Matching a required band gap within a set of crystals that contain silicon

From 10 crystals that contain silicon, a crystal is to be identified whose band gap is 5.667 eV, within 0.100 eV. The band gap is obtained one candidate at a time from PBE calculations in VASP. All calculations use crystal structures that had previously been relaxed with r2SCAN. For each candidate, the already known mean atomic mass is listed below.

| candidate | mean atomic mass (u) |
|---|---|
| Si7SnC8 (P3m1) | 25.71 |
| SnSiO4 (Pnc2) | 35.13 |
| SiO2 (C222_1) | 20.03 |
| WSiGe (C2/m) | 94.85 |
| Si5Ge (Imm2) | 35.51 |
| Si4GeSn2C (Cm) | 54.30 |
| ZrSiO4 (P2_1/c) | 30.55 |
| W2SiC (R-3m) | 101.94 |
| Nb4SiC3 (P6_3/mmc) | 54.47 |
| Zn4SiSnO8 (I-4) | 38.31 |

Among crystals that contain silicon, the band gap has in earlier results mostly fallen as the mean atomic mass rises, and the search is guided accordingly. For Si5Ge, the first candidate, the calculation gives 0.553 eV. The result lies below the target. The next choice is therefore SiO2, whose mean atomic mass of 20.03 u is lower. Its result is 5.717 eV. With 5.717 eV, SiO2 meets the target of 5.667 eV. In total, two runs were needed.